The aim is to find the biaxial strain in the (0001) plane at which the volume per atom of Al2AsP (R3m) reaches 21.86 Å³, within 0.03 Å³, using SevenNet-l3i5 calculations in SevenNet. The available settings are -1, -0.5, 0, +0.5 and +1 %, and runs at settings in between are not possible.

A first run at 0 % comes out at 22.01 Å³. So far the result is too high. It is known that stretching a crystal usually gives it more volume. Following this, the search moves to −1 % and obtains 21.71 Å³. Next, −0.5 % is chosen as the setting nearest to −0.50 %, where a straight line through the last two runs meets the target. It gives 21.86 Å³. The search is complete after three runs, since the value meets the tolerance.